**Si2GeC (P3m1): matching a target volume per atom by adjusting the biaxial strain in the (0001) plane**

Using Quantum ESPRESSO with PBE, we search for the biaxial strain in the (0001) plane at which Si2GeC (P3m1) has a volume per atom of 14.82 Å³, to within 0.07 Å³. Runs can be done at -3, -1.5, 0, +1.5 and +3 %, but not at any setting in between or beyond.

A first calculation at −1.5 % yields 15.10 Å³.

The current result is too high. Given that stretching a crystal usually gives it more volume, the setting −3 % is the sensible next step, and it yields 14.83 Å³.

That is close enough to the target of 14.82 Å³, so the search ends after two runs.